The target is a mean nearest-neighbour distance of 2.995 Å for Ca (fcc), within 0.040 Å. The corresponding share of Ca replaced by Ag is located by a sequence of PBE calculations in VASP 6.6.1. The set of settings at which runs are possible is limited to 0, 25, 50, 75 and 100 %.

The initial run is made at 25 % and yields 3.580 Å. The first result lies above the target, but the direction in which to proceed cannot be inferred from one run. At 50 %, the value is 3.224 Å. A straight line through the last two runs reaches the target at about 66 %. The nearest available setting, 75 %, gives 3.111 Å. The change was in the right direction but insufficient, so the next run is made further on, at 100 %. It yields 2.933 Å. The search ends without a suitable setting. Although 2.995 Å lies between the results for the adjacent settings 75 % and 100 %, both fall outside the tolerance. The nearer result is that for 100 %, 2.933 Å, and a straight line between the two reaches the target at about 91 %.